The aim of this search is to find which of 14 crystals of three elements has an effective hole mass of 1.04 mₑ, within 0.04 mₑ. The effective hole mass is calculated with LDA in GPAW for one candidate at a time. All structures entering these calculations had previously been relaxed with PBE+D3(BJ).

Earlier calculations give the minimum direct gap for each candidate, as shown in the following table.

```
candidate  structure  minimum direct gap (eV)
HfAsI           P3m1                      1.7
ZrPtS4          P2/m                      0.7
Sc2SeS2        P-3m1                      1.5
LiAlBr4         Cmmm                      2.1
CdSn3O4         P4mm                      1.2
Mo4SeS7           Cm                      1.4
YBiI6             R3                      2.7
Hf3SeS5         P3m1                      1.2
Zn2PI            R3m                      0.7
WMo3S8          Pmm2                      1.4
MgZnBr4         P2/m                      3.1
WSeS             R3m                      1.8
W4TeSe7           Cm                      1.1
Sn4Se3S5        P3m1                      0.9
```

For crystals of three elements, it is known from earlier results that the minimum direct gap and the effective hole mass mostly rise together: those with a larger minimum direct gap tend to have a larger effective hole mass. This served as a guide in choosing.

The first candidate is MgZnBr4, and its effective hole mass comes out as 1.09 mₑ. With the result too high, LiAlBr4 is chosen next for its smaller minimum direct gap of 2.1 eV. It gives 1.06 mₑ. This value meets the target within the tolerance, so this crystal is the one being looked for.